**Search over pressure for a target band gap of Rb2O (antifluorite)**

The question addressed is at which pressure the band gap of Rb2O (antifluorite) reaches 4.541 eV, within 0.010 eV. This is answered by DSH+SOC calculations in the unnamed code. The structures used here had been relaxed beforehand with HSE06. Calculations can be carried out only at the following settings: 0, 0.5, 1, 1.5 and 2 GPa.

A first run was made at 0 GPa, giving 4.364 eV. The first run was made at an end of the available range, and the value obtained was too low. Only settings on one side therefore remain, and 1 GPa is used next. A value of 4.496 eV is obtained.

Drawing a straight line through the last two results gives about 1.34 GPa for the target. At 1.5 GPa, the nearest setting available, 4.545 eV was found. As the target is reached within the tolerance, the search is stopped. Three runs were made in all.